## Finding the strain along [1-100] under uniaxial stress that gives Al2O3 (R-3c) the minimum direct gap I want

Which strain along [1-100] under uniaxial stress brings the minimum direct gap of Al2O3 (R-3c) to 5.7 eV, within 0.1 eV, can be answered with PBEsol calculations in GPAW 26.7.0, and that is what was done here. We can run the calculation at 0, +1.5, +3 and +4.5 % and at no other setting.

The first run, at 0 %, gives 6.0 eV.

The first run used the setting at the very end of the range, and its result was too high, so the search continued with the settings on the only side left, beginning with +3 %. It gave 5.7 eV. The result is within the tolerance, which ends the search after two runs.